For GeTe (R3m), which strain along [0001] under uniaxial stress gives a mean nearest-neighbour distance of 2.833 Å within 0.001 Å? Calculations with PBEsol in VASP 6.6.1 answer this. We can run at -1.2, 0, +1.2 and +2.4 % and at no other setting.

First run, at 0 %: 2.829 Å. The result falls short. A second setting is needed to see the slope. At +2.4 % we get 2.821 Å. A linear estimate puts the target near -1.2 %. The run at -1.2 %, the nearest available, gives 2.834 Å. This falls within the tolerance, and the search is done.